Finding the pressure that gives B6AsN5 (R32) a target lattice parameter a

The search looks for the pressure that brings the lattice parameter a of B6AsN5 (R32) to 4.6072 Å within 0.0010 Å, using rev-vdW-DF2 calculations in VASP 6.6.1. Runs are possible only at 0, 1.5, 3 and 4.5 GPa.

Starting at 0 GPa, the result is 4.6233 Å. With the value too high, the search moves toward 3 GPa because pressure usually shortens the lattice parameters. That run gives 4.6102 Å. The direction was right but the step too short. Going further, to 4.5 GPa, gives 4.6043 Å. The target 4.6072 Å lies between the results for the neighbouring settings 3 GPa and 4.5 GPa, but neither is within the tolerance. The closest is 4.5 GPa, with 4.6043 Å. A straight line between the two results reaches the target at about 3.8 GPa.